## Screening crystals that contain tin for a given band gap

Which of 10 crystals that contain tin has a band gap of 4.65 eV, within 0.10 eV? We calculate the band gap one candidate at a time with r2SCAN in GPAW 26.7.0. The crystal structures had been relaxed with PBEsol before these calculations.

For every candidate, the mean atomic mass is known beforehand and given below.

| candidate | structure | mean atomic mass (u) |
|---|---|---|
| Sn2SeS | P4/mmm | 87.1 |
| Sr2TiSnO6 | I4/m | 43.8 |
| ZrSnO4 | Cmmm | 45.7 |
| CdSnS2 | R-3m | 73.8 |
| Si6GeSnO16 | C2 | 25.7 |
| SnO2 | P4_2/nmc | 50.2 |
| Sc2ZnSn | P4/mmm | 68.5 |
| TiSnO3 | cubic perovskite | 42.9 |
| Rb4SnS4 | P-43m | 65.4 |
| AgSn | P4/mmm | 113.3 |

For crystals that contain tin, earlier results link a higher mean atomic mass to a smaller band gap in most cases. Candidates are picked with this in mind.

The calculation for SnO2, the first candidate, yields a band gap of 1.59 eV.

This is too low, so the next candidate has a lower mean atomic mass: Si6GeSnO16, with 25.7 u. It gives 4.68 eV.

That meets the target of 4.65 eV within the tolerance. The search ends here, after two runs.